### Finding the biaxial strain in the (001) plane that gives Yb2Ti2O7 (Fd-3m) a chosen minimum direct gap

For Yb2Ti2O7 (Fd-3m), we search for the biaxial strain in the (001) plane that brings the minimum direct gap to 3.687 eV within 0.040 eV. Each run is an HSEsol calculation in VASP. Structural relaxation was done beforehand with PBEsol. The choice is limited to 0, +1.5, +3 and +4.5 %. Runs at other settings are not possible.

At 0 %, the first calculation gives 4.172 eV.

Because the first run already sat at the end of the range and came out too high, every remaining setting lies on one side of it. We therefore continued with +1.5 % and obtained 3.979 eV.

Still short of the target, though the direction is right. A run at +3 % gives 3.765 eV.

We need to go further in the same direction, and +4.5 % gives 3.554 eV.

Neither +3 % nor +4.5 % gives a result within the tolerance, although the target of 3.687 eV lies between them and they are adjacent among the available settings. The closer of the two is +3 %, with 3.765 eV. Drawing a straight line between their results gives an estimate of about +3.6 % for the target.